I looked for a crystal among 13 crystals of space group I4/mmm that contain oxygen with a formation energy of −2.834 eV/atom within 0.100 eV/atom, calculating one candidate at a time with PBEsol in VASP 6.6.1.

Below is the volume per atom of each candidate, taken from earlier calculations.

| candidate | volume per atom (Å³) |
|---|---|
| Li2Nb2PbO7 | 11.7 |
| RbCuO | 21.4 |
| Ge5Se4O | 20.1 |
| Zn3Ge2As2O2 | 15.4 |
| W2S5O | 22.7 |
| Sr3Rh2O7 | 12.8 |
| Sr2Ti2As2OF2 | 17.3 |
| Ba2Ni2S2OF2 | 16.3 |
| Gd2SbO2 | 19.6 |
| HfNb2O6 | 10.2 |
| K2HgO2 | 21.1 |
| Pb5S4O | 24.0 |
| Hf2TiP2O | 15.3 |

Among crystals of space group I4/mmm that contain oxygen, a larger volume per atom has mostly gone with a higher formation energy in earlier results. That guided the choice here.

I started with W2S5O. Its formation energy comes out as −0.346 eV/atom.

That is too high, so the next candidate has a smaller volume per atom: Li2Nb2PbO7, at 11.7 Å³. It gives −2.421 eV/atom.

The result is above the target, so I took HfNb2O6, with a smaller volume per atom of 10.2 Å³. It gives −2.833 eV/atom.

This is the crystal I was looking for, so the search ends here.